### Screening crystals of space group Pmm2 for a wanted transverse speed of sound

The question for this entry: which of 9 crystals of space group Pmm2 has a transverse speed of sound of 3.70 km/s, within 0.08 km/s? We calculate the transverse speed of sound with PBEsol in VASP 6.6.1, one candidate at a time.

The candidates and their known mean atomic mass are listed in the table below.

```
candidate   mean atomic mass (u)
Cd4Te3S                      108
AlIn3P4                       62
TlCuSeS                       95
Al2In2Sb3P                    85
GaInBiAs                     117
Hg4Te3S                      152
Zn4Te3S                       85
AlIn5As2P4                    73
BAsC2                         27
```

A useful guide for crystals of space group Pmm2: in earlier results, a higher mean atomic mass mostly came with a lower transverse speed of sound. We choose candidates with this in mind.

1. Our first calculation is for Zn4Te3S: 2.17 km/s.
2. That is too low, so next we take a crystal with a lower mean atomic mass: AlIn3P4, whose mean atomic mass is 62 u. It gives 2.87 km/s.
3. A straight line through the last two results puts the target at a mean atomic mass of about 35 u. Of the candidates left, BAsC2 comes nearest (27 u), and it gives 6.43 km/s.

End of search, three runs in total. To reach 3.70 km/s, the crystal would need a mean atomic mass between 27 u and 62 u, as both the results and the search rule indicate. None of the remaining untried candidates lies there. The closest value we obtained was 2.87 km/s, for AlIn3P4.